## Electron mean free path at 300 K of LaS (rock salt) as a function of biaxial strain in the (001) plane

At what biaxial strain in the (001) plane does the electron mean free path at 300 K of LaS (rock salt) come to 8.6 nm, within 0.1 nm? Calculations with PBEsol in the unnamed code answer this. The computed data cover only the settings -2.4, -1.6, -0.8 and 0 %.

The first run, at -0.8 %, gives 8.4 nm.

This is too low, and the direction is not yet known, so a second run is made at -1.6 %, giving 8.7 nm.

The result matches the target of 8.6 nm within the tolerance, so the search ends after two runs.